The search covers 12 crystals of space group R3m. Target: a maximum zone-centre phonon frequency without LO shift of 334 cm⁻¹, within 10 cm⁻¹. Each run is one MACE-MPA-0 calculation in MACE 0.3.16 for one candidate.

Each candidate's volume per atom has been calculated before. The values are listed below.

```
candidate    volume per atom (Å³)
ZnAlPSe                      22.0
Al3In2Sb4As                  30.9
Na2Nb2Te3O3                  21.5
Mn3GaFe3Si                   11.7
Zn2Pb3SeS4                   25.9
GaB6P7                       12.6
Cd7Se2S5                     27.4
NbSiC2                       12.7
Mg5SeS4                      24.1
In2TeC                       25.2
Li2AlAuAs2                   18.8
Al2In5Sb7                    34.3
```

Earlier results for crystals of space group R3m show that a larger volume per atom mostly goes with a lower maximum zone-centre phonon frequency without LO shift. This guides the choice.

For Al3In2Sb4As, the first candidate, the maximum zone-centre phonon frequency without LO shift is 293 cm⁻¹. Too low. We move to a smaller volume per atom and pick Cd7Se2S5, whose volume per atom is 27.4 Å³. This gives 271 cm⁻¹. The result for Cd7Se2S5 moved away from the target. This goes against the rule of thumb. So volume per atom is not all that counts. The search goes on. Since the result is too low, we choose a crystal with a smaller volume per atom. This is Mg5SeS4, at 24.1 Å³. Its result is 399 cm⁻¹. From a straight line through the two most recent points, a volume per atom of about 25.8 Å³ is expected to meet the target. Among those left, Zn2Pb3SeS4 (25.9 Å³) is nearest, and its result is 330 cm⁻¹. This crystal meets the target of 334 cm⁻¹. The search ends after four runs.